Controlling the mean nearest-neighbour distance of In8AsN7 (Cm) by biaxial strain in the (100) plane

At what biaxial strain in the (100) plane does the mean nearest-neighbour distance of In8AsN7 (Cm) reach 2.2181 Å within 0.0008 Å? Runs with PBE in VASP settle this. Calculations are available only at -1, 0, +1 and +2 %, so the answer must be chosen from these settings.

A first calculation at -1 % yields 2.2059 Å. Because stretching a crystal usually moves its atoms apart, a value that is too low calls for a move to +1 %. That setting gives 2.2186 Å. The target of 2.2181 Å is thereby reached within the tolerance, after two runs in total. An interpolation between runs gives about +0.92 % as the setting for exactly 2.2181 Å.